**A screen of crystals that contain aluminium by elastic constant C11**

We looked for a crystal among 11 crystals that contain aluminium whose elastic constant C11 is 398 GPa, with a tolerance of 10 GPa. Each candidate was calculated in turn with r2SCAN in VASP.

For each candidate, the mean nearest-neighbour distance is known from previous calculations:

```
candidate             mean nearest-neighbour distance (Å)
AlIn5N6 (P31m)                                       2.04
AlPd3 (Cu3Au type)                                   2.74
Hf3AlC2 (P6_3/mmc)                                   2.38
Al2GaSbAs2 (P3m1)                                    2.49
InAlN2 (P3m1)                                        1.95
GaAlSb2 (P3m1)                                       2.66
AlGa2N3 (P3m1)                                       1.92
AlAgHg2Te4 (I-42m)                                   2.71
Al4GaAs3P2 (I-4m2)                                   2.41
AlInAs2 (I-42d)                                      2.50
Al2Au (antifluorite)                                 2.60
```

For crystals that contain aluminium, a larger mean nearest-neighbour distance usually goes along with a lower elastic constant C11, based on earlier results. This helped us choose the next candidate. We started with InAlN2, which gives 278 GPa. This is lower than we want, so we went to AlGa2N3, whose mean nearest-neighbour distance of 1.92 Å is smaller. We get 402 GPa. This crystal fits the target of 398 GPa, and the search ends after two runs.